We search for the biaxial strain in the (001) plane that brings the mean nearest-neighbour distance of SiGe3 (C2/m) to 2.3898 Å, allowing 0.0020 Å, using Tersoff in LAMMPS. Only the settings -3, -2, -1 and 0 % can be computed, and the search is restricted to them.

At -3 %, the first result is 2.3774 Å.

Setting -2 % is tried next and gives 2.3897 Å. The choice follows from the last result being too low, since stretching a crystal usually moves its atoms apart. With 2.3897 Å at -2 %, the target of 2.3898 Å is met after two runs.